**Finding the share of Nb replaced by Bi that sets the film height of NbSe2 (sheet)**

For NbSe2 (sheet), the share of Nb replaced by Bi is changed until the film height is 3.470 Å, within 0.002 Å. All runs are done with PET-OMat-S in UPET 0.3.1. Only the values 0, 8.33, 14.29 and 25 % can be sampled in the calculations.

The search begins at 25 %, which gives 3.507 Å.

Run one used the outermost setting, and the value came out too high. The remaining settings are all on one side. The search moved to 14.29 %. This run gave 3.475 Å.

The value moved toward the target but did not reach it. The next run goes further, to 8.33 %. It gives 3.471 Å.

The value is within the tolerance. No further runs are needed. The search took three runs.